Fermi velocity among crystals of space group P-3m1

Here the target is a Fermi velocity of 9.32 ×10⁵ m/s, within 0.30 ×10⁵ m/s. There are 13 crystals of space group P-3m1 to choose from. We work through them one at a time with LDA in VASP.

From earlier calculations we have the mean nearest-neighbour distance of all candidates. The table lists them.

```
candidate  mean nearest-neighbour distance (Å)
BaSi2                                   2.6852
LiAuSn2                                 2.6968
LiTiTe2                                 2.7737
HfTaC2                                  2.2747
HfMoN2                                  2.1935
CoPd                                    2.4634
CoAgSb2                                 2.5957
LiTiS2                                  2.4443
ZrMoN2                                  2.1949
TiMoN2                                  2.1157
MgAl2                                   2.8535
ZnPtSi2                                 2.4687
InAuSn2                                 2.8424
```

We use a rule from earlier results for crystals of space group P-3m1. A larger mean nearest-neighbour distance usually comes with a higher Fermi velocity. This guides the choice.

Start with MgAl2. The calculated Fermi velocity is 11.68 ×10⁵ m/s. A smaller mean nearest-neighbour distance should bring the value down. So we try CoAgSb2, at 2.5957 Å. The result is 4.74 ×10⁵ m/s. Drawing a straight line through the last two results suggests a mean nearest-neighbour distance of about 2.7658 Å. Next is LiTiTe2, which comes nearest with 2.7737 Å. It returns 3.33 ×10⁵ m/s. Against the rule of thumb, LiTiTe2 takes us further from the target. The mean nearest-neighbour distance is clearly not the only factor. We keep going. A larger mean nearest-neighbour distance should bring the value up. So we try InAuSn2, at 2.8424 Å. The result is 9.30 ×10⁵ m/s. This crystal meets the target of 9.32 ×10⁵ m/s. The search is complete.